The aim is to find, among 13 crystals that contain lithium, a crystal with a mean nearest-neighbour distance of 1.66 Å, allowing 0.04 Å. Calculations with r2SCAN in the unnamed code are done for one candidate after another.

The known mean atomic mass of each candidate is shown below.

```
candidate          structure  mean atomic mass (u)
LiRuSn4               I4/mcm                    97
BaLiF3      cubic perovskite                    40
LiTiO2              I4_1/amd                    22
LiCdPd6               P4/mmm                    95
LiNb2BiO6             P4/mmm                    50
LiCdAgSiS4               I-4                    48
LiLaTiO4              P4/nmm                    37
Li3Cu             Cu3Au type                    21
CaLiPb                 P-6m2                    85
Li3PO4                  Pnma                    14
Li2TaAsO6                 R3                    37
LiInSn          half-Heusler                    80
Li2NbBiO6                R-3                    41
```

For crystals that contain lithium, earlier results indicate that the mean nearest-neighbour distance is mostly larger where the mean atomic mass is higher. This relation helps in choosing which candidate to try.

Starting with LiNb2BiO6, we obtain a mean nearest-neighbour distance of 2.15 Å. Since the value is too high, we move to a crystal with a lower mean atomic mass, namely Li3Cu at 21 u. Its result is 2.78 Å. The result for Li3Cu moved away from the target, against the rule of thumb, so the mean atomic mass is evidently not all that matters. The search continues. As the value is too high, the next candidate should have a lower mean atomic mass. For Li3PO4, with 14 u, the calculation gives 1.68 Å. Since this result falls within the tolerance, this is the crystal that was sought, found after three runs.